# Finding the share of Se replaced by S at which WMoSe4 (single layer) reaches a target lattice parameter a

We want the share of Se replaced by S at which WMoSe4 (single layer) has a lattice parameter a of 3.1181 Å. A tolerance of 0.0090 Å is allowed. The runs use Stillinger-Weber in LAMMPS 22 Jul 2025. Runs are possible only at 0, 25, 50, 75 and 100 %.

At 75 %, the first run gives 3.1726 Å.

This is too high. One run does not show which way to go. So a second run is made at 100 %. It gives 3.1234 Å.

The result lies within the tolerance, so the search is over.